**Screening crystals that contain hafnium by band gap**

Here I try to find, out of 10 crystals that contain hafnium, one whose band gap is 3.93 eV within 0.20 eV. Each candidate is calculated separately with r2SCAN in VASP. For each candidate, the formation energy is available from earlier calculations:

| candidate | formation energy (eV/atom) |
|---|---|
| Hf2SnPbO6 (Amm2) | -2.805 |
| ZrHfIn2N4 (Imma) | -0.895 |
| HfTiGeO6 (Imm2) | -2.638 |
| KLaHfO4 (P4/nmm) | -3.434 |
| ZrHfSn2O6 (P4mm) | -2.683 |
| ZrHfTiGeO8 (P222) | -3.220 |
| HfTiTa2Si4 (Pmm2) | -0.320 |
| ZrHfMoN3 (P3m1) | -1.404 |
| Zr3Hf3S2N6O (Cm) | -2.038 |
| ZrHfO4 (I4_1/amd) | -3.795 |

For crystals that contain hafnium, a higher formation energy has mostly gone with a smaller band gap in earlier results, and this guided my choice.

For HfTiGeO6, the first candidate, I get 0.90 eV. Too low, so next comes ZrHfO4 with a lower formation energy of -3.795 eV/atom, giving 4.03 eV. This crystal meets the target of 3.93 eV, which ends the search.